Using VASP with PBE+D3(BJ), we search for the biaxial strain in the (010) plane that brings the strain normal to the plane of NbW2MoSe8 (Pmm2) to −0.501 % within 0.060 %. Calculations are available only at -1.5, -0.75, +0.75 and +1.5 %.

Starting at −1.5 % gives 0.604 %. The result so far is too high. Given that a crystal that is stretched in a plane usually gets thinner across it, −0.75 % is run next and yields 0.292 %. From a straight line through the last two points, the target lies near +1.16 %. The run at +1.5 %, closest to it, yields −0.542 %. This satisfies the tolerance, and the search is complete after three runs.

All runs described above are listed below in the order performed.

| strain (%) | normal strain (%) |
|---|---|
| −1.5 | 0.604 |
| −0.75 | 0.292 |
| 1.5 | −0.542 |